A target density among crystals that contain scandium

Goal: find, among 11 crystals that contain scandium, a crystal whose density is 5.4 g/cm³ within 0.1 g/cm³. Calculations use rVV10 in the unnamed code, one candidate at a time.

For guidance, the table gives the known mean atomic mass of every candidate.

| candidate | mean atomic mass (u) |
|---|---|
| ScInP2 (P4/mmm) | 55.4 |
| ScSn2SbSe5 (P3m1) | 88.8 |
| ScSbTe2Se (R3m) | 100.2 |
| ScB2N3 (C2/m) | 18.1 |
| ScSiSe3 (P-31m) | 62.0 |
| ScBN2 (Pmma) | 20.9 |
| ScAl2B3N6 (P-6m2) | 17.9 |
| ScVBr6 (P-31m) | 71.9 |
| ScGe2SbSe5 (P3m1) | 78.5 |
| Sc4GeTe7 (P-3m1) | 95.5 |
| ScRh (CsCl type) | 73.9 |

For crystals that contain scandium, past results show a higher mean atomic mass usually together with a higher density. Candidates are picked accordingly.

Sc4GeTe7 is calculated first and gives 5.2 g/cm³. Too low. Next is ScSbTe2Se, which has a higher mean atomic mass (100.2 u), giving 5.5 g/cm³. That matches the target within tolerance, and the search ends with this crystal.